Choosing the strain along [100] under uniaxial stress that gives Al2Ga3InSb6 (Cm) a target transverse strain

The task: find the strain along [100] under uniaxial stress at which Al2Ga3InSb6 (Cm) has a transverse strain of -0.6 %, give or take 0.1 %. Each trial is a PBEsol calculation run in VASP 6.6.1. For this exercise, a calculation can be done at -1.6, -0.8, +0.8 and +1.6 %, but not in between or beyond these values.

Run one is at -1.6 % and yields 0.5 %. The current value is too high, and a crystal that is stretched in one direction usually shrinks across it. Both together point to -0.8 % as the next setting. Running it gives 0.2 %. A straight line through the last two runs reaches the target at about +1.33 %. The nearest available setting is +1.6 %, and it gives -0.6 %. The result falls within the tolerance, so the search is finished after three runs.